Selecting a crystal with a target formation energy from crystals that contain ruthenium

Among 12 crystals that contain ruthenium, the aim was to find one with a formation energy of −2.643 eV/atom within 0.090 eV/atom. The formation energy was calculated for one candidate at a time with PBEsol in VASP.

The mean nearest-neighbour distance of each candidate, known from earlier calculations, is listed below.

| candidate | mean nearest-neighbour distance (Å) |
|---|---|
| Ag3Ru7 (P-6m2) | 2.634 |
| TiRuSb (half-Heusler) | 2.635 |
| CoNi2Ru3Si3 (I-4m2) | 2.343 |
| Sr2TiRuO6 (I4/m) | 2.087 |
| Co2Rh3Ru7 (P-62m) | 2.565 |
| Co3RuSi8 (C2/m) | 2.306 |
| RuSi (NiAs type) | 2.412 |
| Ta3NbRu4Sb4 (P-43m) | 2.650 |
| Ba2SrRuO6 (R-3) | 2.115 |
| NiRu3Si8 (Pm-3m) | 2.341 |
| Ru5Mo (P-3m1) | 2.645 |
| AgRu3Si2 (P6/mmm) | 2.521 |

Earlier results for crystals that contain ruthenium showed that those with a larger mean nearest-neighbour distance mostly had a higher formation energy. This guided the choice of candidates.

1. The first candidate was Ag3Ru7, for which the formation energy came out as 0.101 eV/atom.
2. Since the value exceeded the target, the next candidate had a smaller mean nearest-neighbour distance. This was Ba2SrRuO6 (2.115 Å), which gave −2.242 eV/atom.
3. The next candidate, Sr2TiRuO6, was chosen for its smaller mean nearest-neighbour distance of 2.087 Å, because the previous value was too high. It gave −2.621 eV/atom.

This crystal was therefore the one sought, and the search ended.